## On the shear strain between [100] and [001] required for a chosen minimum direct gap in ScInN2 (P4/mmm)

We determine the shear strain between [100] and [001] at which the minimum direct gap of ScInN2 (P4/mmm) reaches 1.96 eV to within 0.01 eV, using HSE06 calculations in VASP 6.6.1. All structures had been optimised with PBEsol before the present calculations. No settings other than 0, +1.12, +2.25 and +3.38 % were included in the calculations.

At 0 %, the first run returns 2.08 eV. With the extreme setting yielding an excessive value in the first run, the remaining candidates all lie on a single side. The subsequent calculation at +1.12 % returns 2.06 eV. The direction of the last step was correct but its size too small. Continuing to +2.25 % gives 2.02 eV. A linear estimate from the two latest runs gives approximately +3.9 %. Running at the nearest available setting, +3.38 %, yields 1.96 eV. Agreement with 1.96 eV is thus achieved within the tolerance, concluding the search after four runs.

All calculations are summarised in the following table, in chronological order.

| strain (%) | minimum direct gap (eV) |
|---|---|
| 0 | 2.08 |
| 1.12 | 2.06 |
| 2.25 | 2.02 |
| 3.38 | 1.96 |